**A crystal with the wanted band gap among crystals of space group R3m**

I looked for a band gap of 0.57 eV, within 0.03 eV, among 8 crystals of space group R3m. Each candidate was calculated in turn, using SCAN in VASP. I didn't relax the structures with the method used here. They had been relaxed with PBE beforehand. For guidance I used the mean atomic mass, which is known for all of them:

```
candidate  mean atomic mass (u)
MnHgSe2                  103.37
In2PN                     68.66
TaAu3Se3S                130.10
Hf2Si3C5                  50.13
Y3Sc3InN7                 43.89
CdHgTeSe                 129.89
SiGe                      50.36
TiWCN                     64.43
```

Earlier results help here. For crystals of space group R3m, those with a higher mean atomic mass mostly show a smaller band gap. So the mean atomic mass guides the search.

First up was Hf2Si3C5. The result was 1.06 eV. Too high. Next was MnHgSe2, with a higher mean atomic mass of 103.37 u. The result was 0.00 eV. A straight line through the two latest results hits the target at a mean atomic mass of about 74.74 u. The best match left is In2PN, at 68.66 u, and it gave 0.00 eV. That is too low, so I picked a crystal with a lower mean atomic mass: SiGe, at 50.36 u. It gave 0.57 eV. This one fits, so I stopped here.